Setting biaxial strain in its plane so that Sb2Te2Se (single layer) has the wanted minimum direct gap

Search over biaxial strain in its plane for Sb2Te2Se (single layer): the minimum direct gap should come to 0.811 eV within 0.010 eV. Calculations: PBEsol, VASP. Runs are limited to 0, +1, +2 and +4 %.

The first run, at 0 %, gives 0.906 eV. With the first run at one end of the range and its value too high, there is only one direction left to search. +1 % comes next and yields 0.863 eV. The last two points put the target near +2.2 % on a straight line. Run at +2 %, the nearest available, gives 0.817 eV. That is near enough to 0.811 eV, so the search ends after three runs.

The table gives every run in the order it was carried out.

| strain (%) | minimum direct gap (eV) |
|---|---|
| 0 | 0.906 |
| 1 | 0.863 |
| 2 | 0.817 |